## Tuning the mean nearest-neighbour distance of PbSe (rock salt) by share of Se replaced by S

For PbSe (rock salt), the share of Se replaced by S is sought at which the mean nearest-neighbour distance comes to 3.1087 Å, with a tolerance of 0.0050 Å. Each run uses SevenNet-0 as implemented in SevenNet 0.13.0. The available runs are restricted to the settings 0, 25, 50, 75 and 100 %.

At 25 %, the first run yields 3.0838 Å. This is below the target, and a single run does not show in which direction to move. A second run is therefore made at 75 %. It gives 3.0311 Å. A straight line through the last two runs reaches the target at about 1 %. The nearest available setting is 0 %, which gives 3.1114 Å. This meets the target within the tolerance, and the search is concluded.